Screening of crystals of four elements for a wanted maximum zone-centre phonon frequency without LO shift

Among 13 crystals of four elements, one with a maximum zone-centre phonon frequency without LO shift of 920 cm⁻¹, within 20 cm⁻¹, is sought. The maximum zone-centre phonon frequency without LO shift is calculated for one candidate after another with PBEsol in VASP.

The candidates are listed below together with their volume per atom, taken from earlier calculations.

```
candidate            volume per atom (Å³)
NbWMoSi6 (Fmm2)                    13.688
ScInBi2O6 (R-3)                    14.280
Ta2PbBi2O9 (I4/mmm)                13.439
Ba2SbPO6 (Fm-3m)                   13.103
Al2B2PN3 (Pm)                       9.735
Ti2WMoC4 (C2/m)                    10.003
ZnCd5Te4Se2 (P3m1)                 31.117
HfTi2MoN4 (Pmm2)                    9.925
Ga2InSbN2 (Imm2)                   16.911
Cd2Hg3Te4Se (Imm2)                 33.284
HfTiPb2O6 (I4/m)                   12.834
TaPb2BiO6 (Amm2)                   16.639
BaSr2Hf3O9 (P4/mmm)                13.940
```

It is known from earlier results for crystals of four elements that the maximum zone-centre phonon frequency without LO shift is mostly lower when the volume per atom is larger. The search is directed accordingly.

1. The first candidate is HfTi2MoN4, for which a maximum zone-centre phonon frequency without LO shift of 696 cm⁻¹ is obtained.
2. Too low a value is obtained, so the search moves to a smaller volume per atom. For Al2B2PN3, with 9.735 Å³, the result is 926 cm⁻¹.

The target value of 920 cm⁻¹ is reached with this crystal, after two runs in total.